Target: interlayer binding energy of 0.3279 J/m² (tolerance 0.0090 J/m²). Candidates: 11 sheets that contain selenium. Method: LDA, VASP 6.6.1, one candidate per run. The table lists the layer spacing of every candidate, taken from earlier calculations.

| candidate | form | layer spacing (Å) |
|---|---|---|
| NbSeS | parallel, Se over a hollow | 6.027 |
| MoSe2 | parallel, Se over Se | 7.122 |
| PtSe2 | parallel, Se over a deeper Se | 4.855 |
| ZrSeS | parallel, Se over Zr | 6.010 |
| NbSe2 | turned 180°, Se over Nb | 6.310 |
| Bi2Te2Se | parallel, Te over Se | 10.913 |
| GaSe | turned 180°, Se over Se | 8.546 |
| WSe2 | turned 180°, Se over W | 6.405 |
| PbSe | turned 180°, Pb over Pb | 4.231 |
| Sb2TeSe2 | turned 180°, Se over Te | 9.594 |
| WSeS | turned 180°, S over W | 6.245 |

Among sheets that contain selenium, a larger layer spacing has mostly gone with a lower interlayer binding energy in earlier results, and the search uses this.

Candidate 1: WSeS, result 0.2127 J/m².

The value is too low. PtSe2, whose layer spacing is smaller at 4.855 Å, is calculated next and gives 0.3251 J/m².

This crystal fits the search, which ends after two runs.